The task is to find, among 14 crystals that contain tin, a crystal whose maximum zone-centre phonon frequency without LO shift is 472.67 cm⁻¹ to within 20.00 cm⁻¹. Each candidate is calculated separately using SevenNet with SevenNet-0+D3(BJ). The table below gives the bulk modulus of each candidate, as known from earlier calculations.

```
candidate     structure  bulk modulus (GPa)
Ca2HfSnO6          C2/m               155.8
Sn3Se4S2             Cm                36.5
Li2SnO3          Cmc2_1                65.0
HfSiSn2O8          C2/m               207.9
ZrHfSn2S8            Pm                38.2
Sn3Se4S2            P-1                32.4
GeSn2Se6          P-31m                22.3
NaSn2BiO6        P4/mmm               156.2
Ti2SiSnO8          Imm2               219.9
ZnSnO2             I4mm                85.1
Cd4SiSnO8         F-43m               136.1
LiSn2BiO6        P4/mmm               159.0
Zn2GeSnO6            R3               160.4
Mg4Hf2SiSnN8         P1               143.0
```

Among crystals that contain tin, earlier results show that a higher bulk modulus mostly goes with a higher maximum zone-centre phonon frequency without LO shift. I let this guide which candidate to try.

1. Starting with ZrHfSn2S8, I get 323.15 cm⁻¹ for the maximum zone-centre phonon frequency without LO shift.
2. The value is below the target. I therefore chose ZnSnO2, with its higher bulk modulus of 85.1 GPa, and got 463.62 cm⁻¹.

I therefore ended the search here, since this is the crystal I set out to find.